Using HSE06@PBE in GPAW, we calculate the electron affinity of 11 films with (010) faces that contain oxygen one by one until one reaches 3.9 eV within 0.1 eV. Structures come from an earlier relaxation with PBEsol.

Earlier calculations give the following band gap for the candidates:

| candidate | crystal structure | film | band gap (eV) |
|---|---|---|---|
| HfGeO4(010) | P2_1/m | 3.9 Å | 6.304 |
| SnSiO4(010) | Cmmm | 12.9 Å | 3.249 |
| Hf2In2O7(010) | C2/m | 13.5 Å | 4.269 |
| Li3AlGa2O6(010) | C2/m | 4.3 Å | 3.704 |
| CaCdS2O8(010) | Amm2 | 3.5 Å | 5.088 |
| Nb2O5(010) | Pmmn | 12.9 Å | 3.092 |
| Y2HfSiO7(010) | Cm | 9.2 Å | 5.501 |
| Sn2PbO3(010) | P2_1/m | 3.9 Å | 2.287 |
| Pb3C3S2O7(010) | – | 8 Å, S at the surface | 3.284 |
| GaBSO2(010) | Ima2 | 9.0 Å | 2.178 |
| GeSnO4(010) | P2_1/c | 4.9 Å | 2.773 |

In earlier results for films with (010) faces that contain oxygen, the electron affinity is mostly smaller where the band gap is larger. This is used to pick candidates.

1. We start with Y2HfSiO7(010). Its electron affinity comes out as 1.5 eV.
2. The value falls short, so we choose a smaller band gap. Nb2O5(010), with 3.092 eV, gives 3.9 eV.

With the target, 3.9 eV, met, this is the crystal sought. The search ends after two runs.